This section seeks the biaxial strain in the (111) plane that brings the density of Mg3P2 (Pn-3m) to 2.08 g/cm³ within 0.01 g/cm³, using a series of PBE calculations in VASP. The set of settings at which calculations were possible is limited to -1.5, -0.75, 0, +0.75 and +1.5 %.

A first run is made at 0 %, giving 2.05 g/cm³.

The search has so far produced a value that is too low. As stretching a crystal usually lowers its density, the next run is made at -0.75 %, which returns 2.08 g/cm³. This value meets the target of 2.08 g/cm³ within the tolerance, so no further runs are required.